At what pressure does the density of Nb3V2N5 (R-3m) reach 7.586 g/cm³, within 0.007 g/cm³? We answer this with PBE calculations in CP2K 2026.2. Runs are limited to 0, 2, 4 and 6 GPa, and no intermediate settings are available.

We begin at 0 GPa, which gives 7.485 g/cm³.

Physically, pressure raises the density. As the value so far is too low, the next run was made with 4 GPa, which yields 7.581 g/cm³.

The deviation from the target is now within the tolerance. In all, two runs were made.